Calculations with PBE, run in VASP, were set up to find the pressure at which the change in volume per atom of SnBi2Te4 (I-4m2) reached -6.9 %, give or take 0.3 %. Only a fixed set of settings was available for the simulations: 1, 2, 3 and 4 GPa.

A first calculation at 1 GPa yielded -2.6 %. An extreme setting opened the search and produced a value above the target. The next step therefore went the only way left, to 2 GPa, where the result was -4.9 %. Fitting a straight line to the last two runs gave an estimate of about 2.9 GPa. The closest available setting was 3 GPa, and it yielded -6.9 %. This matched -6.9 % closely enough, and the search was complete.